Mean nearest-neighbour distance of BaTiO3 (cubic perovskite) as a function of strain along [110] under uniaxial stress

BaTiO3 (cubic perovskite): the strain along [110] under uniaxial stress that gives a mean nearest-neighbour distance of 2.1394 Å within 0.0010 Å is sought. Each run uses r2SCAN in the unnamed plane-wave code. The available settings are -2.4, -1.6, -0.8 and 0 %, and no others can be run.

The starting run, at -0.8 %, yields 2.1548 Å.

Current result: too high. Because stretching a crystal usually moves its atoms apart, -1.6 % is the setting to try next. The run gives 2.1473 Å.

The last two runs put the target at about -2.44 % on a straight line. The closest setting, -2.4 %, gives 2.1399 Å.

That meets the target of 2.1394 Å within tolerance. Search closed after three runs.

For reference, the full sequence of runs is collected in the following table.

| strain (%) | mean nearest-neighbour distance (Å) |
|---|---|
| -0.8 | 2.1548 |
| -1.6 | 2.1473 |
| -2.4 | 2.1399 |